Which biaxial strain in its plane brings the electron affinity of WS2 (single layer) to 4.083 eV, within 0.020 eV, was established by successive PBE calculations with CP2K. Calculations are available only at -1, -0.5, 0, +0.5 and +1 %, so the search is confined to these settings.

A first run at 0 % produces 3.902 eV.

The value is too low, but the direction of the required change is not yet known. A calculation at +1 % gives 4.086 eV.

That result falls within the tolerance, which brought the search to an end.